## Target minimum direct gap: a search among crystals that contain fluorine

Among 12 crystals that contain fluorine, we want one whose minimum direct gap is 11.688 eV, within 0.200 eV. The minimum direct gap is calculated for each candidate in turn, with G0W0@PBEsol in VASP. Structural relaxation was done separately and earlier, with PBEsol. Each candidate's mean atomic mass is known beforehand and is listed here.

```
candidate         structure  mean atomic mass (u)
CsKHfF6                P3m1                  51.6
NaTlGeF6              F-43m                  46.0
KF                rock salt                  29.0
LiF               rock salt                  13.0
Cs2SiF6               Fm-3m                  45.3
RbF               rock salt                  52.2
SrF2               fluorite                  41.9
ZnCd2F6               P-3m1                  44.9
SrCaF4                 R-3m                  33.9
Pb2ClF3                 R3m                  84.5
BaClF                P4/nmm                  63.9
KMgF3      cubic perovskite                  24.1
```

Earlier work on crystals that contain fluorine gives a useful rule of thumb: higher mean atomic mass, mostly smaller minimum direct gap. That is what steers the next pick.

1. For the first candidate, SrCaF4, the minimum direct gap is 10.530 eV.
2. Below target, so on to KMgF3, where the mean atomic mass is lower (24.1 u). It gives 11.742 eV.

So this is the one, and the search ends here.